# Target band gap of AlGa2InO6 (R3) and the corresponding biaxial strain in the (0001) plane

A band gap of 2.41 eV, within 0.01 eV, was sought for AlGa2InO6 (R3) by varying the biaxial strain in the (0001) plane. All runs were performed with LDA in Quantum ESPRESSO. Prior to these calculations, the structures were relaxed with PBE. Runs are restricted to the settings -1.5, -1, -0.5 and 0 %.

Initially, a value of 2.34 eV was obtained at 0 %.
Since the first run, at the outermost setting, gave too low a value, only one direction was left open. Accordingly, −0.5 % was examined next, and 2.41 eV was obtained.
As this falls within the tolerance, no further settings were examined.